At what biaxial strain in the (001) plane does the density of Sr6SiGeO2 (Pmma) reach 4.123 g/cm³, within 0.006 g/cm³? Calculations with SevenNet-0 in SevenNet were used to find out. Bear in mind that we can only look at 0, +0.8, +1.6 and +2.4 %, since those are the settings for which runs can be done here.

The first run, at 0 %, gives 4.163 g/cm³.

The value so far is too high. Since stretching a crystal usually lowers its density, the next setting to try is +1.6 %, which gives 4.083 g/cm³.

From the last two runs, a linear estimate places the target at about +0.80 %. At +0.8 %, the closest available setting, the result is 4.123 g/cm³.

This is within the tolerance of the target, so the search stops here after three runs.

The following table gathers the runs described above, listed in the sequence in which they were made.

```
strain (%)  density (g/cm³)
0                     4.163
1.6                   4.083
0.8                   4.123
```